The aim is the biaxial strain in the (111) plane at which the volume per atom of Mg3P2 (Pn-3m) comes to 22.07 Å³, within 0.05 Å³. The runs use PBE in VASP. Calculations are available only at -1.5, -0.75, 0, +0.75 and +1.5 %.

Starting at 0 %, the value is 21.82 Å³.

The value so far is too low. Since stretching a crystal usually gives it more volume, the next run uses +0.75 %, which gives 22.06 Å³. The result lies close enough to 22.07 Å³, within the tolerance, and the search is complete.